This part of the work searches over pressure for Ba3ZnP2S (P4/mmm) until its mean nearest-neighbour distance matches 2.7262 Å to within 0.0010 Å, using PBE calculations in GPAW 26.7.0. Only 0, 0.5, 1 and 1.5 GPa are open to us as settings for the runs.

First up is the run at 0 GPa, which gives 2.7486 Å. Our current value is too high, and pressure usually brings the atoms closer together. That tells us which side to search, so the next setting was 1 GPa, giving 2.7334 Å.

From the last two points, a straight line hits the target at roughly 1.47 GPa. The closest setting on offer is 1.5 GPa, with a result of 2.7264 Å. This is close enough to the target of 2.7262 Å, and we stop after three runs.